# Finding the shear strain between [001] and [010] that gives In2SiGeO7 (Cm) a target minimum direct gap

For In2SiGeO7 (Cm), I want the shear strain between [001] and [010] that puts the minimum direct gap at 3.144 eV, within 0.008 eV. The runs use rSCAN in VASP. All structures come from an earlier relaxation with PBEsol. I could only run the calculations at 0, +2.25, +4.5 and +6.75 %.

Starting at 0 %, I get 3.209 eV.

At the extreme setting used first, the computed value is too high. The remaining settings lie on a single side, and +2.25 % is taken next. It gives 3.192 eV.

A linear estimate from the last two runs puts the target near +8.6 %, so I run at +6.75 %, the closest available setting. It gives 3.126 eV.

A linear estimate gives about +5.5 %. The nearest setting to that is +4.5 %, where the result is 3.167 eV.

I could not find a setting within the tolerance. +4.5 % and +6.75 % are adjacent settings whose results bracket 3.144 eV, yet both miss it. +6.75 % comes closest, at 3.126 eV. Interpolating linearly between them puts the target at about +5.8 %.

The following table gives every run from the steps above, listed in the order I ran them.

| strain (%) | minimum direct gap (eV) |
|---|---|
| 0 | 3.209 |
| 2.25 | 3.192 |
| 6.75 | 3.126 |
| 4.5 | 3.167 |